Finding the share of As replaced by P at which AlInAs2 (P-4m2) reaches a target mean nearest-neighbour distance

Calculations with SevenNet-l3i5 in SevenNet are used to find the share of As replaced by P at which the mean nearest-neighbour distance of AlInAs2 (P-4m2) equals 2.54 Å to within 0.01 Å. Only the settings 0, 25, 50, 75 and 100 % were available for the runs.

With 100 % as the first setting, the result is 2.45 Å.
Because the opening run already used the outermost setting and came out too low, the search could move in one direction only. The next run used 75 %, with the result 2.46 Å.
Still short of the target after a step in the right direction, the search goes on to 25 %. The result is 2.49 Å.
Although the last step moved toward the target, it fell short, and 0 % is tried next, giving 2.55 Å.
With this value inside the tolerance, the search is complete after four runs.
Between the runs, interpolation places exactly 2.54 Å at about 4.2 %.